The question is at which biaxial strain in the (11-20) plane the mean nearest-neighbour distance of CoAg (WC type) reaches 2.66 Å, within 0.01 Å. Calculations with EAM in LAMMPS 22 Jul 2025 answer it. No settings other than -3, -2, -1 and 0 % were accessible to the calculations.

The initial run at 0 % yields 2.72 Å. The value so far is too high. Since stretching a crystal usually moves its atoms apart, the next setting is -2 %, which gives 2.68 Å. A linear estimate from the last two runs puts the target near -3.0 %. The closest setting available is -3 %, which gives 2.66 Å. This is close enough to the target, and three runs suffice.